We look for a crystal among 12 films with (100) faces that contain aluminium whose surface energy is 1.05 J/m², to within 0.01 J/m². Candidates are calculated one by one with EAM in LAMMPS 22 Jul 2025.

For each candidate, the mean nearest-neighbour distance from earlier calculations is as follows.

| candidate | crystal structure | film | mean nearest-neighbour distance (Å) |
|---|---|---|---|
| Al4Ag(100) | C2/m | 4.1 Å | 2.777 |
| TaAl2Ni(100) | I-4m2 | 7.6 Å | 2.672 |
| Al2Cu(100) | I4/mcm | 9.0 Å | 2.504 |
| Al5Ni(100) | Cmmm | 5.9 Å | 2.616 |
| Al4Cu3(100) | C2/m | 8.8 Å | 2.552 |
| Al2CuAg(100) | Imm2 | 8.7 Å | 2.683 |
| Al3Cu4(100) | C2/m | 4.2 Å | 2.539 |
| TiAl(100) | P4/nmm | 7.0 Å | 2.710 |
| TaAl3(100) | I4/mmm | 9.7 Å | 2.726 |
| AlCu5(100) | C2/m | 6.3 Å | 2.548 |
| AlCu3Pt4(100) | I4/mmm | 3.9 Å | 2.589 |
| TiAl2(100) | Cmmm | 3.9 Å | 2.796 |

For films with (100) faces that contain aluminium, earlier results suggest that a larger mean nearest-neighbour distance usually comes with a lower surface energy, and the search follows this. First we calculate AlCu5(100), which gives 1.30 J/m². Since the result exceeds the target, the next choice is Al5Ni(100), whose mean nearest-neighbour distance of 2.616 Å is larger. It yields 1.14 J/m². Drawing a straight line through the last two results, we expect the target near a mean nearest-neighbour distance of 2.654 Å. TaAl2Ni(100), with 2.672 Å, is the nearest remaining candidate and gives 1.31 J/m². The rule of thumb fails for TaAl2Ni(100), whose result lies further from the target. So the mean nearest-neighbour distance is not the only thing that counts. We continue the search. Since the result exceeds the target, the next choice is TaAl3(100), whose mean nearest-neighbour distance of 2.726 Å is larger. It yields 1.05 J/m². This crystal meets the target of 1.05 J/m², and the search stops after four runs.